For V2FeRu (P4/mmm), the task is to find the biaxial strain in the (100) plane at which the maximum atomic spin moment comes to 1.30 μB, give or take 0.01 μB. The runs were done with PBEsol in Quantum ESPRESSO. Keep in mind that we can only run the calculations at -1.6, -0.8, 0, +0.8 and +1.6 %, so the answer has to be one of those settings.

I started at 0 %, which gives 1.34 μB. That is too high, and one run alone does not tell which way to go, so the second run is at +0.8 %. It gives 1.37 μB. The last two points, joined by a straight line, hit the target at about -1.07 %. The nearest setting to that is -0.8 %, which comes out at 1.30 μB. At -0.8 % the result is 1.30 μB, which is within range of 1.30 μB. So the search ends here, after three runs.